The task: find, among 13 crystals that contain potassium, one with a mean nearest-neighbour distance of 2.53 Å, to within 0.03 Å. Each candidate is calculated separately with PET-OMAD-S in UPET 0.3.1. The mean atomic mass is already known for each candidate. The table lists it.

```
candidate,structure,mean atomic mass (u)
K2S3,Cmc2_1,34.88
K4PI,R-3m,52.38
KF,rock salt,29.05
K4BrF3,Pm-3m,36.66
K3As,P6_3/mmc,48.05
K2PbPBr,Cmmm,79.25
CsKICl,P4/mmm,83.59
KNa3O2,Pn-3m,23.34
KNaTiO3,C2/c,26.33
K2Ge2Br3Cl3,P-4m2,56.95
Cs3KNa4Se4,P-43m,70.47
CsKH2,P4/mmm,43.51
KHgS,C2/m,90.58
```

Among crystals that contain potassium, earlier results link mean atomic mass and mean nearest-neighbour distance: those with a higher mean atomic mass mostly have a larger mean nearest-neighbour distance. This helps us pick.

1. We start with K4PI. The result is 3.23 Å.
2. Since the result is too high, we choose a crystal with a lower mean atomic mass. This is KNa3O2, at 23.34 u. Its result is 2.51 Å.

So the search ends with this crystal, close enough to 2.53 Å.